We search 16 crystals that contain calcium for a Debye temperature of 170.73 K, within 10.00 K. Candidates are calculated one by one with PET-MAD-S 1.6+D3(BJ) in UPET 0.3.1. Earlier calculations give the mean nearest-neighbour distance of each candidate:

| candidate | mean nearest-neighbour distance (Å) |
|---|---|
| CaAlSbO (P6_3mc) | 2.1357 |
| BaSrCa2N2Cl2 (R3m) | 2.6400 |
| CaSe (rock salt) | 2.9519 |
| K2Ca2BrCl5 (Cmmm) | 2.8177 |
| CaCu2SiSeS3 (Cm) | 2.2573 |
| SrCa2SbN (P4/mmm) | 2.6537 |
| CaMoN2 (P6_3/mmc) | 2.1949 |
| Cs4RbCa2As3 (I4/mmm) | 3.4404 |
| RbCaF3 (cubic perovskite) | 2.3988 |
| CaAlBiO (P6_3mc) | 2.1599 |
| Cs3Rb2Ca2As3 (Imm2) | 3.4103 |
| Ca2SeS (P4/mmm) | 2.8933 |
| CaNb2O6 (C2/m) | 1.9088 |
| Ca4Se3S (Pm-3m) | 2.9228 |
| Ba3CaH8 (Pm-3m) | 2.5249 |
| Ba3CaCl8 (Pm-3m) | 3.0075 |

Among crystals that contain calcium, those with a larger mean nearest-neighbour distance mostly have a lower Debye temperature, according to earlier results. The search follows this. Starting with CaAlSbO, we obtain 362.90 K. This lies above the target. We move to a larger mean nearest-neighbour distance and pick K2Ca2BrCl5 (2.8177 Å). It gives 189.16 K. The last two results, joined by a straight line, point to a mean nearest-neighbour distance of about 2.8900 Å. Nearest among the remaining crystals is Ca2SeS, with 2.8933 Å. Its result is 394.31 K. The result for Ca2SeS moved away from the target, against the rule of thumb. So mean nearest-neighbour distance is not all that counts. The search goes on. Since the value is too high, the next candidate has a larger mean nearest-neighbour distance. That is Cs3Rb2Ca2As3, with 3.4103 Å. Its result is 180.51 K. The target was 170.73 K, and this crystal meets it. We stop after four runs.